It is to be determined at which share of Cd replaced by Mg a mean nearest-neighbour distance of 2.118 Å ± 0.010 Å is obtained for CdO (rock salt). PBE+D3(BJ) calculations are run in SIESTA for this. No settings other than 0, 25, 50, 75 and 100 % are accessible for the runs.

First, 25 % is tried. This gives 2.328 Å.

This is too high, and with one run it is not yet known which way to go. A second run is made at 0 %, giving 2.370 Å.

The direction was wrong, so the other side is tried at 50 %. This yields 2.275 Å.

The search is continued in the same direction, to 75 %. This gives 2.210 Å.

The last step went the right way but not far enough, so 100 % is tried next. It gives 2.115 Å.

With 2.115 Å at 100 %, the target is reached. The search took five runs.

Between the runs, interpolation gives about 99.2 % for exactly 2.118 Å.